**The biaxial strain in the (001) plane at which Sr2TiNbO6 (P4/mmm) reaches a given volume per atom**

This part of the data set asks at which biaxial strain in the (001) plane the volume per atom of Sr2TiNbO6 (P4/mmm) reaches 12.832 Å³, within 0.030 Å³. The answer comes from calculations with PET-OMat-S in UPET. Within this data set, results can only be looked up at -3, -2, -1 and 0 %.

Starting at 0 %, the calculation gives 13.022 Å³. Because stretching a crystal usually gives it more volume, a value that is too high tells us which side to search next. The next setting is −2 %, with a result of 12.660 Å³. A linear estimate from the last two runs gives about −1.0 %. The next run is therefore at −1 %, the nearest available setting, and the result is 12.840 Å³. This meets the target of 12.832 Å³ within the tolerance. The search took three runs in total.